The task is to find which of 12 crystals of space group R-3m has a mean nearest-neighbour distance of 2.338 Å, to within 0.030 Å. We work through the candidates one by one. The calculations use AM05 in VASP. The following table lists the mean atomic mass of the candidates, which is already known.

| candidate | mean atomic mass (u) |
|---|---|
| Pb2SeS | 131 |
| Nb2AlC | 56 |
| AlAg | 67 |
| Sc3GaN4 | 33 |
| BaPbO2 | 94 |
| Pd3Pb2Se2 | 127 |
| CoNiS2 | 45 |
| Y3InN4 | 55 |
| KLaO2 | 53 |
| CoNiO2 | 37 |
| CoPtO2 | 72 |
| AlInP2 | 51 |

The choice was guided by earlier results for crystals of space group R-3m. In that group, those with a higher mean atomic mass mostly have a larger mean nearest-neighbour distance.

1. First we calculate Pb2SeS. It gives 2.992 Å.
2. That value is too high. We move to a lower mean atomic mass and take AlAg, whose mean atomic mass is 67 u. The result is 2.770 Å.
3. This is too high. So we pick a crystal with a lower mean atomic mass: Sc3GaN4, with 33 u. It gives 2.197 Å.
4. This is too low. So we pick a crystal with a higher mean atomic mass: CoNiS2, with 45 u. It gives 2.122 Å.
5. With CoNiS2, we got further from the target. This does not fit the rule of thumb. The mean atomic mass is only part of the story. The search continues. Since the result is too low, we look for a higher mean atomic mass. Nb2AlC has 56 u. Its result is 2.351 Å.

This is within the tolerance. So this crystal is the one, found after five runs.